Among 10 crystals that contain tungsten, find one with a volume per atom of 9.6 Å³ (tolerance 0.3 Å³). Calculations: PBE in CP2K, one candidate per run. For all candidates the mean atomic mass is known already:

<table>
<tr><th>candidate</th><th>structure</th><th>mean atomic mass (u)</th></tr>
<tr><td>WSnTe8</td><td>P422</td><td>132.3</td></tr>
<tr><td>Mg2WGeO6</td><td>R3</td><td>40.1</td></tr>
<tr><td>WSn3O8</td><td>P2</td><td>55.7</td></tr>
<tr><td>WSiO4</td><td>Cmmm</td><td>46.0</td></tr>
<tr><td>WSi</td><td>CsCl type</td><td>106.0</td></tr>
<tr><td>W3TeO12</td><td>Pmmm</td><td>54.4</td></tr>
<tr><td>PtIr5W6</td><td>Pmm2</td><td>188.3</td></tr>
<tr><td>VWN2</td><td>P-3m1</td><td>65.7</td></tr>
<tr><td>NbRuW2O8</td><td>Cmmm</td><td>57.5</td></tr>
<tr><td>La2WO6</td><td>I-42m</td><td>62.0</td></tr>
</table>

Going by past results for crystals that contain tungsten, those with a higher mean atomic mass mostly show a larger volume per atom, and the candidate is chosen accordingly.

I started with PtIr5W6. Its volume per atom comes out as 15.1 Å³. Too high. A lower mean atomic mass should help, so WSnTe8 (132.3 u) comes next and yields 36.3 Å³. WSnTe8 breaks the rule of thumb and moves away from the target. The mean atomic mass isn't everything. Since the value is too high, the next candidate is WSiO4, whose mean atomic mass is lower (46.0 u). Result: 9.5 Å³. It matches 9.6 Å³, which ends the search after three runs.